We look for the strain along [001] under uniaxial stress that gives Ni2SiGe (Pmn2_1) a density of 6.948 g/cm³, within 0.006 g/cm³, using PBE calculations in VASP 6.6.1. Keep in mind that calculations are possible at -2.4, -1.2, 0, +1.2 and +2.4 % only.

We start at 0 % and obtain 6.979 g/cm³. So far the result is too high, and it is known that stretching a crystal usually lowers its density. The search therefore continues with +2.4 % and obtains 6.917 g/cm³. Taking a straight line through the last two points, the target falls at about +1.2 %. Running at the nearest setting, +1.2 %, gives 6.947 g/cm³. With this, the result is within the tolerance and we stop after three runs.

For reference, here are the runs just described, listed in the order in which they were done.

```
strain (%),density (g/cm³)
0,6.979
2.4,6.917
1.2,6.947
```